# A search by band gap among crystals that contain fluorine

Among 15 crystals that contain fluorine, we look for one that reaches a band gap of 3.787 eV, within 0.200 eV, calculating each candidate with HSE06@PBE in GPAW 26.7.0. A relaxation with PBE precedes these calculations and supplies the structures. For every candidate, we already know the mean atomic mass, listed here:

```
candidate	mean atomic mass (u)
Sn3PO4F3 (R3)	46.2
Na4H3F (P4/mmm)	14.2
Ba2Cd2BiAsF2 (P4mm)	102.7
RbBe2BO3F2 (R32)	22.3
CaZnF4 (I4_1/amd)	30.2
BaZnNF (P4/nmm)	58.9
NaLiSb2F12 (R-3m)	31.3
CsRbCd2F6 (Fm-3m)	55.7
Cs2KInF6 (Fm-3m)	53.4
Rb2GeF6 (P-3m1)	39.7
SnClF (P4/nmm)	57.7
TaO2F (P4_2/mmc)	58.0
BaSrCl2F2 (Imma)	55.6
CaClF (P4/nmm)	31.5
KCdF3 (cubic perovskite)	41.7
```

Earlier results for crystals that contain fluorine guide the search. In these crystals, the band gap is mostly smaller when the mean atomic mass is higher.

We begin with BaZnNF and obtain 2.609 eV. The result lies below the target. We therefore turn to Sn3PO4F3, whose mean atomic mass of 46.2 u is lower, and obtain 4.867 eV. Joining the last two results by a straight line, we expect the target at a mean atomic mass of about 52.3 u. Cs2KInF6, at 53.4 u, lies nearest and gives 7.628 eV. The value for Cs2KInF6 moves the wrong way. Clearly the mean atomic mass is not all that counts. A higher mean atomic mass should bring the value down, so we try TaO2F (58.0 u) and find 3.875 eV. This value meets the target of 3.787 eV, so the search has found its crystal.